Target: effective electron mass of 1.026 mₑ ± 0.020 mₑ among 12 crystals that contain antimony. Candidates are calculated one by one with rev-vdW-DF2 in VASP 6.6.1.

Known band gaps of the candidates, from earlier calculations:

```
candidate      structure  band gap (eV)
Sb2Te2S               Cm           0.30
GeBi3SbTe7          P3m1           0.32
ScBiSb2Te6           R3m           0.45
BiSbTeSeS             Cm           0.39
BiSb5Te3Se4S2         P1           0.40
BiSbS3                Cm           0.61
BiSbSeS2             R3m           0.30
B2SbN3          P6_3/mcm           0.38
TaSn2SbO6           Amm2           1.24
TiSb2O6F2          P-3m1           1.41
Mg2Sb2O5           P-3m1           1.04
B5SbN6                Cm           2.77
```

Among crystals that contain antimony, a larger band gap has mostly gone with a larger effective electron mass in earlier results. The search uses this to pick candidates.

1. Run 1, Sb2Te2S: 0.272 mₑ.
2. Too low, so a crystal with a larger band gap is next: B5SbN6 (band gap 2.77 eV). It gives 1.017 mₑ.

This crystal is the one that was looked for, and the search ends.